My aim in this section is to find the biaxial strain in the (001) plane at which BiO2 (C2/c) attains a minimum direct gap of 1.09 eV, to within 0.01 eV. The calculations were done with LDA, using SIESTA. The crystal structures used here had previously been relaxed with r2SCAN. Calculations are available only at the following settings: 0, +1, +2 and +3 %.

A first calculation at 0 % yields 1.17 eV.
I began at one end of the range of settings, and the result there was too high. All remaining candidates lie on the opposite side, so the second run uses +1 %. It gives 1.09 eV.
With this result inside the tolerance, no further runs are needed. The search took two runs.